Which of 16 crystals that contain fluorine has a band gap of 5.394 eV, within a tolerance of 0.300 eV? To answer this, the band gap is computed for each candidate in turn with PBEsol in Quantum ESPRESSO 7.5. The atomic positions and cell shapes were taken from earlier relaxations carried out with PBE. The table below gives the mean atomic mass, known in advance, for every candidate.

| candidate | mean atomic mass (u) |
|---|---|
| Sb2AsPF (C2/m) | 73.7 |
| ZnF2 (Pbcn) | 34.5 |
| CdSnF4 (R-3m) | 51.2 |
| Ti2Ni2N3F3 (R3) | 31.2 |
| CdPb2F6 (I4/mmm) | 71.2 |
| BaGaCuF6 (P312) | 42.7 |
| CsNaF2 (R-3m) | 48.5 |
| CaMgF4 (Cmc2_1) | 23.4 |
| Li2HfF6 (P-31m) | 34.0 |
| CaF2 (fluorite) | 26.0 |
| Cs2CuF6 (Fm-3m) | 49.3 |
| Na3LiF4 (Pm-3m) | 19.0 |
| Sr2FeO3F (P4/nmm) | 42.6 |
| YScF6 (P-3m1) | 31.0 |
| Ba2ClOF (Cmme) | 69.0 |
| LiAgF3 (R3c) | 34.4 |

Among crystals that contain fluorine, previous calculations indicate that a higher mean atomic mass generally accompanies a smaller band gap. The search is directed accordingly.

1. The first candidate is YScF6, and its band gap comes out at 5.713 eV.
2. Since the value exceeds the target, the search turns to a crystal with a higher mean atomic mass, namely Li2HfF6 (34.0 u). The result is 7.644 eV.
3. The calculation for Li2HfF6 departs from the target rather than approaching it. This indicates that other factors besides the mean atomic mass play a part. The search goes on. Since the value exceeds the target, the search turns to a crystal with a higher mean atomic mass, namely CsNaF2 (48.5 u). The result is 5.339 eV.

With this value the search is complete, as this crystal meets the requirement.